## Matching a target Debye temperature within crystals that contain yttrium

Among 13 crystals that contain yttrium, we look for a Debye temperature of 762 K, within 20 K, by computing one candidate at a time with PET-MAD-S 1.6 in UPET. We list the known mean atomic mass of the candidates below.

| candidate | structure | mean atomic mass (u) |
|---|---|---|
| LaYP2 | P4/mmm | 72.4 |
| LuYZnOs | F-43m | 129.9 |
| YPt3 | Cu3Au type | 168.5 |
| YSc4N5 | C2/m | 33.9 |
| LuYAuOs | F-43m | 162.8 |
| Y2Sc3Al2InN8 | Pm | 37.1 |
| Y3SeS2 | Immm | 68.3 |
| YSc2N3 | I4/mmm | 36.8 |
| Y2In3N5 | Immm | 59.2 |
| YSc2As3 | P4/mmm | 67.3 |
| Y6ZnGaC2 | Fm-3m | 69.3 |
| YSc4N5 | I4/m | 33.9 |
| CaY4CdSe8 | F-43m | 81.4 |

The choice of candidates follows a trend seen in earlier results for crystals that contain yttrium. In these, a higher mean atomic mass usually comes with a lower Debye temperature. The first candidate is Y3SeS2, whose Debye temperature comes out at 320 K. The result lies below the target, which points to YSc4N5 (C2/m) with its lower mean atomic mass of 33.9 u. It yields 813 K. From a straight line through the two most recent results, the target corresponds to a mean atomic mass of about 37.5 u. The closest remaining crystal is Y2Sc3Al2InN8 (37.1 u), with a result of 682 K. The value falls short of the target. We therefore choose YSc2N3, whose mean atomic mass is lower at 36.8 u, and obtain 764 K. With this result inside the tolerance, the search identifies this crystal and concludes after four runs.